**Which biaxial strain in the (11-20) plane gives Mg (hcp) the mean nearest-neighbour distance we want**

What biaxial strain in the (11-20) plane puts the mean nearest-neighbour distance of Mg (hcp) at 3.1208 Å? Within 0.0040 Å is good enough. We try settings one by one with MACE-MPA-0 in MACE. Runs are possible at -3.6, -2.4, -1.2 and 0 %. That's the full list.

The first run is at −3.6 %, and it gives 3.0952 Å. So far the value is too low. We know that stretching a crystal usually moves its atoms apart. So the next setting is −1.2 %. It gives 3.1474 Å. Draw a straight line through the last two runs. It hits the target at about −2.4 %. The nearest setting we can use is −2.4 %. There we get 3.1204 Å. That is close enough to 3.1208 Å. The search is done after three runs.